Calculations with WC in Elk 10.4.9 are used to find out at which biaxial strain in the (110) plane the minimum direct gap of NbCoPb (half-Heusler) equals 0.765 eV, to within 0.040 eV. The calculations start from structures that were relaxed earlier with PBEsol. No run can be made at settings other than 0, +1.5, +3 and +4.5 %.

At 0 %, the first calculation gives 1.297 eV. Because the first run was made at an extreme setting and came out too high, every remaining choice lies on one side of it. The workflow therefore moves to +3 %, and this run returns 0.788 eV. This value matches 0.765 eV within the tolerance, which ends the search.